**Tuning the volume per atom of LaAlAu3Si (P2/m) through the strain along [100] under uniaxial stress**

The task was to set the strain along [100] under uniaxial stress so that LaAlAu3Si (P2/m) had a volume per atom of 19.340 Å³, within 0.020 Å³. Calculations with PET-MAD-S 1.6 in UPET 0.3.1 answered it. We could run the calculations at -4.5, -3, -1.5 and 0 % and at no other settings.

We started at -1.5 %. The result was 19.468 Å³. The current value was too high. The next step followed from the fact that stretching a crystal usually gives it more volume. We chose -3 %. It gave 19.350 Å³. This lay within the tolerance of the target, so we stopped.